The pressure is varied until the mean nearest-neighbour distance of ScGa3N4 (P-6m2), calculated with PBE in Quantum ESPRESSO, lies within 0.001 Å of 2.008 Å. The choice is limited to 0, 1.5, 3, 4.5 and 6 GPa, since runs are possible only there.

A first run at 6 GPa yields 1.992 Å.
So far the result is too low, and pressure usually brings the atoms closer together. The search therefore continues with 3 GPa, giving 1.999 Å.
The last two runs, joined by a straight line, point to about -0.9 GPa. At 0 GPa, the nearest available setting, the value is 2.008 Å.
That is close enough to 2.008 Å. The search needed three runs in all.